# Finding a crystal with the required effective electron mass among crystals that contain titanium

Problem: which of the 14 crystals that contain titanium has an effective electron mass of 3.787 mₑ, to within 0.100 mₑ? The effective electron mass is calculated with PBEsol in GPAW 26.7.0, one candidate at a time. Structural relaxation had been carried out beforehand with PBE.

For reference, earlier calculations provide the band gap of every candidate:

\begin{tabular}{lr}
\hline
candidate & band gap (eV) \\
\hline
BaSrTi2O6 (P4mm) & 1.79 \\
Mg2TiSnO6 (P4mm) & 2.43 \\
TiSiN2O (Cm) & 2.03 \\
Ba4TiSn3O12 (Im-3m) & 1.88 \\
TiSiC2 (P-4m2) & 0.35 \\
TiZn2SnO6 (C2/m) & 2.05 \\
Ti2AgSbO6 (R3) & 2.13 \\
HfTiO4 (P2\_1/m) & 3.15 \\
TiO2 (C222\_1) & 3.24 \\
TiSiO4 (F-43m) & 4.00 \\
La2MgTiO6 (P2\_1/c) & 3.20 \\
ZrHfTiSiO8 (I-4m2) & 3.64 \\
BaSrHfTiO6 (Pmmm) & 2.28 \\
ZrTiO4 (P4/nbm) & 2.88 \\
\hline
\end{tabular}

For crystals that contain titanium, earlier results show the effective electron mass is mostly larger where the band gap is larger. That points the way.

1. Starting with BaSrHfTiO6, the calculated effective electron mass is 0.647 mₑ.
2. Since the value falls short of the target, we choose a larger band gap: ZrHfTiSiO8 (3.64 eV), which gives 1.701 mₑ.
3. Too low. We therefore take TiSiO4, whose band gap is larger (4.00 eV), and obtain 3.717 mₑ.

We have found the crystal matching 3.787 mₑ, after three runs.